To find a crystal among 14 crystals that contain sulfur whose band gap equals 3.512 eV within 0.060 eV, we calculated the band gap candidate by candidate using r2SCAN+D4 in VASP 6.6.1. Structural relaxation had been carried out separately with r2SCAN+D3(BJ) before the properties were computed.

The known values of the mean atomic mass for the candidates are collected in the following table.

```
candidate	structure	mean atomic mass (u)
Bi5SbTe8S	Cm	148
Ga8Se7S	Pm	71
Al8Se7S	Pm	50
InSbS	C2/m	90
Ga5In3Se6S2	P3m1	77
Li4Ga4Se7S	P3m1	56
GaIn3Te2SeS	Cm	98
Ga4Te2SeS	Cm	81
HgH3CSO3	C2/c	33
SiTeS	Ima2	63
Al4Se3S	P3m1	47
Sb4Te3S3	C2/m	97
Ga4In4Se7S	P3m1	83
Hg4Se3S	Pm	134
```

For crystals that contain sulfur, a higher mean atomic mass has mostly been found alongside a smaller band gap in earlier results, which informed the order in which candidates were examined. The search started with SiTeS, whose band gap comes out as 1.300 eV. The value falls short of the target, and we therefore selected Al4Se3S, whose mean atomic mass of 47 u is lower. Its calculation gives 1.509 eV. As the value lies below the target, the search continued with HgH3CSO3, which has a lower mean atomic mass of 33 u and gives 3.506 eV. The search concludes with HgH3CSO3, whose value of 3.506 eV lies within the tolerance, after three runs.